# A search over crystals of four elements for a chosen band gap

The task is to find, among 13 crystals of four elements, a crystal whose band gap is 2.22 eV to within 0.10 eV. Each candidate is calculated in turn with PBEsol, using Quantum ESPRESSO. Before starting, we gather the formation energy of each candidate from earlier calculations in the following table.

```
candidate    structure  formation energy (eV/atom)
Cd4HgSe4S          R3m                      -0.490
Li4C2SO5            C2                      -1.698
CoNi2PdSi8          Cm                      -0.444
KLa2TaO6        P2_1/c                      -3.096
CdPb3Se3S          R3m                      -0.524
TaNb3WC5           R3m                      -0.491
SrTaP2I           Ima2                      -0.761
LiHf2InO6         Pmm2                      -2.653
Li4PC2N3          Amm2                      -0.476
CsRbPt3S4         Fmm2                      -0.765
Zr2HfTiO8        I-42m                      -3.454
Na6ZnSe3S       P6_3mc                      -1.006
Ta2NbSi3Ge3         C2                      -0.467
```

Earlier results for crystals of four elements show that those with a higher formation energy mostly have a smaller band gap, and we use this to guide the choice of candidates. As a first candidate we take CsRbPt3S4, which gives 1.45 eV. The result lies below the target. Following the rule of thumb, we pick a crystal whose formation energy is lower, namely Na6ZnSe3S (-1.006 eV/atom), and obtain 1.81 eV. Too low. A crystal with a lower formation energy should bring us closer, so we try LiHf2InO6 with -2.653 eV/atom, which gives 2.16 eV. With this result the search is over, because this crystal is the one being sought.